# Finding the shear strain between [100] and [010] that gives TaMo (Cmmm) the wanted Fermi velocity

The target is a Fermi velocity of 6.28 ×10⁵ m/s for TaMo (Cmmm), within 0.01 ×10⁵ m/s. I varied the shear strain between [100] and [010] and calculated each setting with LAK in VASP. Any run would have to use one of 0, +1.2, +2.4 and +3.6 %.

The first run, at 0 %, gives 6.17 ×10⁵ m/s. Since the first run already used a setting at the end of the range, there was nowhere to go but back. Its value had been too low. I moved to +2.4 %. That run gives 6.21 ×10⁵ m/s.

That step went the right way but not far enough. So I went further, to +3.6 %. It gives 6.28 ×10⁵ m/s. That result meets the target within the tolerance. No further runs are needed.